For CdSe (wurtzite), the density depends on the biaxial strain in the (10-10) plane. Using LDA in CP2K, we search for the biaxial strain in the (10-10) plane that gives 5.87 g/cm³, within 0.01 g/cm³. Consider only -2, -1, 0, +1 and +2 %, since runs at any other setting are not possible here.

The first run, at 0 %, gives 5.77 g/cm³.

With the value too low, the next setting is chosen on the side indicated by the fact that stretching a crystal usually lowers its density. This is -2 %, and the result is 5.87 g/cm³. The value 5.87 g/cm³ at -2 % satisfies the condition. The search ends after two runs.